### Finding the share of Si replaced by Ge at which WSi2 (I4/mmm) reaches a target lattice parameter b

The goal is a lattice parameter b of 4.5727 Å for WSi2 (I4/mmm), within 0.0060 Å, by adjusting the share of Si replaced by Ge. The runs below were done with vdW-DF3-opt1 in Quantum ESPRESSO 7.5. Of all the settings one might want, only 0, 12.5, 62.5, 87.5 and 100 % can actually be computed.

The first calculation is at 0 % and yields 4.5610 Å. At an end of the range, the first value was too low. There is nothing further out to try, so the search steps inward to 62.5 %, where the value is 4.6358 Å. The linear estimate from the last two runs is about 10 %. The nearest setting I can use is 12.5 %, and it gives 4.5763 Å. That falls within the tolerance around the target, which ends the search.

The full list of runs, in the order they were carried out, is below.

| share replaced (%) | b (Å) |
|---|---|
| 0 | 4.5610 |
| 62.5 | 4.6358 |
| 12.5 | 4.5763 |